At which pressure does AlGa2P3 (I-4m2) attain a mean nearest-neighbour distance of 2.3511 Å, within a tolerance of 0.0030 Å? Calculations with PBE in CP2K 2026.2 are used to answer this. The set of admissible settings is restricted to 0, 2, 4 and 8 GPa.

A first calculation is carried out at 0 GPa. It gives 2.3866 Å.

At this stage the result is too high. It is known that pressure usually brings the atoms closer together. The search therefore moves to 4 GPa, where the calculated value is 2.3507 Å.

The deviation from 2.3511 Å is within the tolerance. The search is therefore complete after two runs.

Interpolation between the calculated points places the exact value of 2.3511 Å at approximately 3.96 GPa.